Screening crystals of the CsCl type for a target maximum zone-centre phonon frequency without LO shift

Target: a maximum zone-centre phonon frequency without LO shift of 233 cm⁻¹, within 6 cm⁻¹, among 10 crystals of the CsCl type. Each candidate is calculated in turn with PET-OMAD-S in UPET 0.3.1. Known values of the volume per atom, from earlier calculations, are as follows.

```
candidate  volume per atom (Å³)
AuIr                      15.49
RbAu                      32.79
NbW                       16.53
AlPd                      14.08
SrTl                      32.67
MgTl                      23.53
CaTl                      28.00
AlCu                      12.90
TaRu                      15.46
OsSi                      12.63
```

Among crystals of the CsCl type, a larger volume per atom has mostly gone with a lower maximum zone-centre phonon frequency without LO shift in earlier results, and the search uses this as a guide.

OsSi was calculated first and gives 257 cm⁻¹. The value is above target. A larger volume per atom should help, so AuIr (volume per atom 15.49 Å³) was run next and gives 177 cm⁻¹. The value is below target. A smaller volume per atom should help, so AlPd (volume per atom 14.08 Å³) was run next and gives 236 cm⁻¹. This is the crystal the search was looking for, so it ends here.